The task is to find, among 12 crystals of space group I4/mmm that contain molybdenum, a crystal whose elastic constant C44 is 65.2 GPa, with a tolerance of 2.0 GPa. Each candidate is calculated in turn using PET-MAD-S 1.6 in UPET 0.3.1.

For each candidate, the formation energy is already known from previous calculations. These values are collected below.

```
candidate   formation energy (eV/atom)
NbMo2                            -0.08
Al3Mo2                           -0.12
TiMo2                            -0.18
Hf2NbMo2C5                       -0.54
Nb7Mo                            -0.02
Al4CuMo                          -0.14
Al2Mo                            -0.17
Zr2NbMo2C5                       -0.49
Al3Mo                            -0.32
Nb2Mo3                           -0.05
NbV2Mo2C5                        -0.31
Ti2Al12WMo                       -0.36
```

Within crystals of space group I4/mmm that contain molybdenum, earlier calculations suggest that a higher formation energy usually comes with a lower elastic constant C44. That tendency guides which candidate is tried next.

1. Starting with Al4CuMo, we obtain an elastic constant C44 of 60.4 GPa.
2. The result is below the target. We therefore move to a lower formation energy and take TiMo2 (-0.18 eV/atom), which gives 63.3 GPa.

This is the crystal that was sought, so the search stops after two runs.